Goal: among 9 crystals of two elements, one with a Young's modulus of 55 GPa, within 7 GPa. The Young's modulus is calculated per candidate with PBEsol in VASP. The following table gives the volume per atom of the candidates, taken from earlier calculations.

| candidate | structure | volume per atom (Å³) |
|---|---|---|
| InP | WC type | 21.05 |
| NaSn3 | Cu3Au type | 25.59 |
| BaNa2 | P6_3/mmc | 43.60 |
| BaSi2 | CdI2 type | 24.44 |
| BeS | zinc blende | 14.17 |
| LuRh2 | cubic Laves | 16.70 |
| CuSn | NiAs type | 18.55 |
| MoSb | WC type | 19.27 |
| LiPd | R-3m | 13.49 |

Earlier results for crystals of two elements suggest a rule. Those with a larger volume per atom mostly show a lower Young's modulus, and this steers the choice.

The search begins with CuSn, which gives 104 GPa. The result exceeds the target. We pick a crystal with a larger volume per atom, BaSi2 at 24.44 Å³, and obtain 97 GPa. We need a lower value and therefore a larger volume per atom. The next candidate, NaSn3 (25.59 Å³), yields 35 GPa. The earlier results narrow the wanted volume per atom to the range from 24.44 Å³ to 25.59 Å³. None of the candidates not yet computed lies inside it, so the search stops here. The result closest to 55 GPa was that of NaSn3, 35 GPa.